The biaxial strain in the (100) plane that gives NbRuO4 (Cmmm) a chosen density

At which biaxial strain in the (100) plane does the density of NbRuO4 (Cmmm) reach 6.050 g/cm³? A deviation of 0.010 g/cm³ is allowed. The runs use MACE-MPA-0 in MACE. The settings at which a calculation may be performed are restricted to 0, +0.8, +1.6 and +2.4 %.

The search begins at 0 %. There the value is 6.120 g/cm³. So far the result was too high. It is known that stretching a crystal usually lowers its density. That pointed to +0.8 % as the next setting. The run gave 6.057 g/cm³. The target is met within the tolerance. That ends the search after two runs.